## Searching crystals of space group C2/c that contain oxygen for a crystal with the band gap I need

Among 9 crystals of space group C2/c that contain oxygen, I looked for one with a band gap of 2.14 eV (within 0.10 eV), calculating the candidates one after another with r2SCAN+rVV10 in VASP 6.6.1. The geometries used here come from an earlier relaxation with r2SCAN.

Each candidate comes with a known mean atomic mass, listed here.

| candidate | mean atomic mass (u) |
|---|---|
| TaPO5 | 41.7 |
| YTaO4 | 55.6 |
| VAg3O4 | 54.8 |
| MgSiO3 | 20.1 |
| TaAsO5 | 48.0 |
| Ta2O5 | 63.1 |
| AuO | 106.5 |
| BaCuAgO2 | 68.1 |
| K2CO3 | 23.0 |

Since earlier results for crystals of space group C2/c that contain oxygen show that a higher mean atomic mass mostly comes with a smaller band gap, that relation is used to decide which candidate to try.

The first candidate is YTaO4, and its band gap comes out at 4.59 eV.

That is too high, so the next candidate should have a mean atomic mass that is higher: AuO, with 106.5 u. It gives 0.00 eV.

The value falls short, so the next choice is BaCuAgO2, whose mean atomic mass of 68.1 u is lower. Its result is 2.12 eV.

This crystal fits the requirement, so no further candidates need to be checked.